### Search over biaxial strain in the (11-20) plane for a given density of states near the Fermi level in Ir (hcp)

For Ir (hcp), the biaxial strain in the (11-20) plane that gives a density of states near the Fermi level of 1.288 states/eV per atom, within 0.006 states/eV per atom, is sought here with LDA in FLEUR MaX-R8.1. Structures used here come from an earlier relaxation with r2SCAN. Calculations can be carried out only at the following settings: 0, +1.2, +2.4 and +3.6 %.

The search starts at +2.4 %, which gives 1.235 states/eV per atom. Since the value is too low and a single run gives no direction, a second run follows at +3.6 %, giving 1.284 states/eV per atom. This meets the target of 1.288 states/eV per atom within the tolerance, and no further runs are needed after two runs.